The task is to find, among 10 crystals that contain sodium, a crystal with a formation energy of -2.97 eV/atom, within 0.08 eV/atom. Candidates are calculated one after another with LDA in VASP 6.6.1.

Values of the volume per atom from earlier calculations are available for all candidates and are listed below.

| candidate | structure | volume per atom (Å³) |
|---|---|---|
| BaNaZrTaO6 | F-43m | 13.32 |
| NaLi3S2 | Fd-3m | 15.89 |
| Na2Ta2S5O | I4/mmm | 19.64 |
| Na2Te | antifluorite | 29.96 |
| NaLiTa2O6 | Pmm2 | 12.12 |
| BaNaTa2O6 | P4/mmm | 12.71 |
| NaLi5Cl6 | C2/m | 16.19 |
| NaSrSn2O6 | Cmmm | 12.75 |
| Na2TaNbO6 | P4/mmm | 12.05 |
| NaTlF4 | R-3m | 12.80 |

The choice is guided by earlier results for crystals that contain sodium, which show that those with a larger volume per atom mostly have a higher formation energy.

1. The calculation for NaLi5Cl6, the first candidate, yields -2.01 eV/atom.
2. Too high. We move to a smaller volume per atom and take Na2TaNbO6, whose volume per atom is 12.05 Å³. The result is -2.91 eV/atom.

Since this is within the tolerance, this crystal is the one that was looked for.